A crystal with the wanted electron affinity among films with (001) faces that contain bromine

Here is how I searched 9 films with (001) faces that contain bromine for an electron affinity of 1.6 eV, within 0.1 eV. The runs used PBEsol in GPAW 26.7.0, one candidate at a time.

Earlier calculations give the mean nearest-neighbour distance for each candidate:

```json
[
  {"candidate": "RbAg2Br3(001)", "crystal structure": "–", "film": "10 Å, Ag at the surface", "mean nearest-neighbour distance (Å)": 2.921},
  {"candidate": "RbBr(001)", "crystal structure": "rock salt", "film": "17.0 Å", "mean nearest-neighbour distance (Å)": 3.405},
  {"candidate": "NbSeBr(001)", "crystal structure": "F-43m", "film": "10.3 Å", "mean nearest-neighbour distance (Å)": 2.571},
  {"candidate": "RbK2Br3(001)", "crystal structure": "–", "film": "10 Å, K at the surface", "mean nearest-neighbour distance (Å)": 3.316},
  {"candidate": "BaBr2(001)", "crystal structure": "Pnma", "film": "9.9 Å", "mean nearest-neighbour distance (Å)": 3.182},
  {"candidate": "KBrO4(001)", "crystal structure": "I4_1/a", "film": "13.0 Å", "mean nearest-neighbour distance (Å)": 1.847},
  {"candidate": "Ba2BrCl3(001)", "crystal structure": "–", "film": "9 Å, Br at the surface", "mean nearest-neighbour distance (Å)": 3.045},
  {"candidate": "LiBr(001)", "crystal structure": "rock salt", "film": "16.5 Å", "mean nearest-neighbour distance (Å)": 2.659},
  {"candidate": "Cs2RbBr3(001)", "crystal structure": "–", "film": "10 Å, Cs at the surface", "mean nearest-neighbour distance (Å)": 3.422}
]
```

Among films with (001) faces that contain bromine, a larger mean nearest-neighbour distance mostly goes with a smaller electron affinity. That guides the choice here.

KBrO4(001) came first, with a result of 4.5 eV.

That is too high, so I picked a crystal with a larger mean nearest-neighbour distance: RbAg2Br3(001), at 2.921 Å. It gave 5.5 eV.

RbAg2Br3(001) went the wrong way, despite the rule of thumb. Mean nearest-neighbour distance clearly isn't the whole story. The search continued. To bring the value down, RbBr(001) is taken next, with a larger mean nearest-neighbour distance of 3.405 Å. It gives 1.6 eV.

This one fits, so I stopped here.